The biaxial strain in the (10-10) plane that gives TaNbC2 (P-6m2) a chosen Fermi velocity

Task: find the biaxial strain in the (10-10) plane at which the Fermi velocity of TaNbC2 (P-6m2) reaches 3.695 ×10⁵ m/s, within 0.006 ×10⁵ m/s. Calculations with r2SCAN in VASP answer this. The crystal structures were relaxed beforehand with PBEsol. Runs are possible only at 0, +0.75, +1.5 and +2.25 %.

Run one: 0 %, giving 3.827 ×10⁵ m/s. Already at an end of the range, the first run gave a value that is too high. That leaves settings on one side only. Next is +1.5 %, which gives 3.745 ×10⁵ m/s. By a linear estimate, the target lies near +2.41 %. The next run uses the nearest setting, +2.25 %, and returns 3.698 ×10⁵ m/s. That is within the tolerance of the target, so the search ends.